The aim is to find, among 10 crystals of two elements, a crystal whose Debye temperature is 155.6 K to within 10.0 K. Candidates are calculated one after another using MACE-MPA-0 in MACE 0.3.16. The table below lists the volume per atom of each candidate, taken from previous calculations.

| candidate | volume per atom (Å³) |
|---|---|
| PaN (rock salt) | 15.239 |
| HfAl3 (Cu3Au type) | 16.890 |
| NaH (rock salt) | 14.362 |
| ZrNb3 (P2/m) | 19.389 |
| Ge7C (Amm2) | 20.188 |
| AlAg3 (Cu3Au type) | 17.190 |
| Mo6C5 (C2/m) | 11.445 |
| ZnS (zinc blende) | 20.209 |
| SmGd (NiAs type) | 33.147 |
| Th2Cu (I4/mcm) | 26.055 |

The selection is guided by a trend seen in earlier results for crystals of two elements: those with a larger volume per atom tend to have a lower Debye temperature.

For the first candidate, PaN, the Debye temperature comes out as 335.0 K. Being too high, the last result points to a larger volume per atom. Th2Cu, with 26.055 Å³, is calculated next and gives 157.2 K. This candidate satisfies the target within the tolerance, which completes the search after two runs.